We sought the biaxial strain in the (001) plane at which the density of ZrHfTi2Si4 (Pm) reaches 6.135 g/cm³ within 0.007 g/cm³, using PBE calculations in VASP 6.6.1. Calculations are available only at the following settings: -1, -0.5, 0, +0.5 and +1 %.

The first run, at 0 %, gives 6.097 g/cm³. It is known that stretching a crystal usually lowers its density. As the value so far was too low, the search moved to -1 %, where the result was 6.166 g/cm³. Drawing a straight line through the two most recent runs gives an estimate of about -0.55 %. The nearest setting available is -0.5 %, which yields 6.131 g/cm³. This lies within the tolerance of the target value, and the search therefore stops here.